Tuning the strain normal to the plane of MnCdSe2 (Cm) by biaxial strain in the (001) plane

For MnCdSe2 (Cm), the biaxial strain in the (001) plane is adjusted until the strain normal to the plane comes to 0.767 %, within 0.200 %. The strain normal to the plane is calculated with PBEsol in VASP. Runs are available only at -1.6, -0.8, +0.8 and +1.6 %.

The first setting is −1.6 %. It gives 1.595 %. So far the result is too high. Because a crystal that is stretched in a plane usually gets thinner across it, the search moved to +0.8 %. That run gave −0.797 %. A straight line through the last two runs reaches the target at about −0.77 %. The nearest available setting is −0.8 %. It gives 0.796 %. The target of 0.767 % is reached within the tolerance. The search ends here after three runs.